**Screening crystals with the cubic perovskite structure for a target lattice parameter a**

One of 10 crystals with the cubic perovskite structure is wanted whose lattice parameter a is 6.086 Å within 0.080 Å. The lattice parameter a comes from PBEsol+D3(BJ)+ATM runs in GPAW, one crystal per run.

The table gives the known mean atomic mass of every candidate.

| candidate | mean atomic mass (u) |
|---|---|
| BaPbO3 | 78.5 |
| SrNbO3 | 45.7 |
| CsPbCl3 | 89.3 |
| CsSnI3 | 126.5 |
| CsPbBr3 | 116.0 |
| BaTaO3 | 73.3 |
| KAlO3 | 22.8 |
| HfPbO3 | 86.7 |
| SrFeO3 | 38.3 |
| PbZrO3 | 69.3 |

In earlier results for crystals with the cubic perovskite structure, mean atomic masses and lattice parameters a mostly rise together: a higher mean atomic mass, a larger lattice parameter a. The selection follows this trend. We start with SrNbO3 and obtain 3.991 Å. The value falls short of the target, so the next candidate has a higher mean atomic mass. CsSnI3, at 126.5 u, gives 6.031 Å. This is the crystal that was looked for. Total: two runs.